Among 11 crystals that contain vanadium, which one reaches a density of 8.7 g/cm³, to within 0.3 g/cm³? Candidates are calculated one by one with r2SCAN in the unnamed plane-wave code. The following table gives the known mean atomic mass for every candidate.

| candidate | structure | mean atomic mass (u) |
|---|---|---|
| V8N | P4_2/mnm | 46.84 |
| Zr2Ta2VN5 | P-6m2 | 66.53 |
| VCoSi2 | Pmmm | 41.51 |
| VPdPt | Pmmm | 117.48 |
| VSi3C4 | P3m1 | 22.91 |
| VMoN2 | P-3m1 | 43.73 |
| V2Mo | cubic Laves | 65.94 |
| Ti5V | P-62m | 48.38 |
| ZrTi2VN4 | P4/mmm | 36.74 |
| Ta3VC4 | Cmmm | 80.23 |
| VN | rock salt | 32.47 |

For crystals that contain vanadium, earlier results suggest that a higher mean atomic mass mostly goes with a higher density, and the choice of candidates follows this.

The first candidate is Ti5V, and its density comes out as 4.8 g/cm³. The result is below the target. I turn to a crystal with a higher mean atomic mass, Ta3VC4 (80.23 u), which gives 12.5 g/cm³. The last two results, on a straight line, call for a mean atomic mass near 64.51 u. V2Mo comes closest with 65.94 u and gives 7.7 g/cm³. A straight line through the last two results puts the target at a mean atomic mass of about 68.92 u. Of those left, Zr2Ta2VN5 comes nearest (66.53 u). It gives 10.1 g/cm³. Summary after four runs: the search found no crystal. With 8.7 g/cm³ as the target, the search rule and the results in hand place the wanted mean atomic mass between 65.94 u and 66.53 u, and no remaining candidate has a value there. The closest result was 7.7 g/cm³, for V2Mo.